The question here is at which pressure the change in volume per atom of LaGa2Ni (Cmmm) reaches -4.53 %, within 0.60 %. We answer it with PET-OMAD-S calculations in UPET. Runs can be done at 3, 6, 9 and 12 GPa, but not at any setting in between or beyond.

We start at 9 GPa and get -8.44 %. That is too low, and one run does not show which way to go, so a second run is made at 6 GPa. It gives -6.04 %. A linear estimate from the last two runs points to about 4.1 GPa. We use 3 GPa, the nearest setting we can run, and obtain -3.29 %. We stop here without a hit. The results for 3 GPa and 6 GPa bracket -4.53 %, and no setting lies between these two. Neither is within the tolerance. The closer one is 3 GPa, giving -3.29 %, and a straight-line estimate puts the target at about 4.4 GPa.